# The elastic constant C13 as a criterion for choosing among crystals that contain silver

Which of 10 crystals that contain silver has an elastic constant C13 of 31 GPa, within 2 GPa? The elastic constant C13 is calculated for one candidate at a time with PET-MAD-S 1.6 in UPET 0.3.1. The following table gives the formation energy of the candidates. The values come from earlier calculations.

| candidate | formation energy (eV/atom) |
|---|---|
| ZnInAg6 (P4/mmm) | −0.0202 |
| InAgCl2 (R-3m) | −0.7645 |
| Ag2BrF (R-3m) | −0.8483 |
| LiAgCl2 (R-3m) | −1.3556 |
| Ca2InAgSe4 (I-42m) | −1.2412 |
| CuAgCl2 (R-3m) | −0.5295 |
| Y3Ag3SiPb2 (P-62m) | −0.5308 |
| Ag4AsF (R-3m) | −0.2699 |
| Cs2ScAgCl6 (P4/mmm) | −2.0523 |
| Li4AgI5 (R-3m) | −1.2801 |

Earlier results for crystals that contain silver show that those with a higher formation energy mostly have a higher elastic constant C13. This trend guides the choice of the next candidate.

1. The search starts with ZnInAg6. The result is 73 GPa.
2. Too high a result points to a crystal with a lower formation energy. The choice is LiAgCl2, with −1.3556 eV/atom. It yields 32 GPa.

This lies within the tolerance. This crystal is the one that was sought.